This search concerns NaI (rock salt). We want the strain along [111] under uniaxial stress at which its mean nearest-neighbour distance is 3.2299 Å, within 0.0010 Å. All runs use r2SCAN in GPAW. You can run the calculation at -4.5, -3, -1.5 and 0 %, but at no other setting.

At -3 %, the first run gives 3.2221 Å. With -1.5 % we get 3.2274 Å. We chose this setting because the last value was too low and stretching a crystal usually moves its atoms apart. Right direction, too small a step. We continue to 0 %. The result is 3.2335 Å. Settings -1.5 % and 0 % sit next to each other. The target 3.2299 Å falls between their results. Neither is close enough. The nearer one is -1.5 %, with 3.2274 Å. Drawing a line between them, we reach the target at about -0.9 %.